Search over share of Pb replaced by Ag for the target lattice parameter a of Pb (fcc)

This search looks for the share of Pb replaced by Ag at which the lattice parameter a of Pb (fcc) comes to 4.14 Å, within 0.04 Å, using PET-OMAD-S in UPET 0.3.1. The search is limited to the settings 0, 25, 75 and 100 %.

At 0 %, the first calculation yields 4.94 Å. An extreme setting gives the first value, and that value is too high. The search therefore continues on the one remaining side with 25 %, which returns 4.75 Å. We keep the direction and extend the step to 75 %. The result is 4.26 Å. Since the last step did not go far enough, the next run lies beyond it, at 100 %, and gives 4.05 Å. Between 75 % and 100 % there is no further setting, and the target of 4.14 Å sits between their results. Neither is within the tolerance. The search reports 100 % as the closest, at 4.05 Å, and estimates by a straight line that the target lies near 89 %.